Which thickness of a film with (0001) faces gives Ru (hcp) a surface energy of 2.665 J/m², within 0.003 J/m²? Calculations with PBE in Quantum ESPRESSO 7.5 settle this. We can run the calculations only at 4.3, 6.4, 8.5 and 10.6 Å.

At 10.6 Å, the first calculation yields 2.671 J/m². Our first run sits at an extreme setting, and its value comes out too high. Only settings on one side remain, so we try 8.5 Å next, which gives 2.663 J/m². This lies within the tolerance, so the search stops here after two runs.